We look for the biaxial strain in the (0001) plane that gives MgZnTe2 (P3m1) a volume per atom of 32.292 Å³, to within 0.070 Å³. Each run is a CHGNet 0.3.0 calculation in the chgnet package. For this search, the available settings are -2.4, -1.2, 0, +1.2 and +2.4 %. Values in between cannot be calculated.

The first run, at −1.2 %, gives 31.578 Å³. We know that stretching a crystal usually gives it more volume. The current value is too low. This points to 0 % as the next setting. The result is 31.885 Å³. Next comes a linear estimate. The last two runs point to about +1.6 %. At +1.2 %, the closest setting, the result is 32.166 Å³. That step went the right way, but not far enough. So +2.4 %, further on, comes next. It gives 32.510 Å³. Between +1.2 % and +2.4 % lies the target, 32.292 Å³. These two settings are neighbours. Yet neither result is within the tolerance. The nearer one is +1.2 %, giving 32.166 Å³. Drawing a straight line between them, the target is reached at about +1.6 %.